The aim here is to find the share of S replaced by I at which CdS (zinc blende) has a maximum gap near the Fermi level of 2.51 eV to within 0.02 eV. We address this with HLE16 in VASP. Before the calculations reported here, each structure was relaxed with r2SCAN. Runs are available at 0, 3.7, 6.25 and 12.5 % and at no other settings.

Our first calculation was done at 12.5 %. It yields 2.16 eV.

Because the first run was already at a limit of the range and came out too low, the remaining choices all fall on one side. 3.7 % was next in line and produced 2.51 eV. The result falls within the tolerance, so this setting is the one we keep.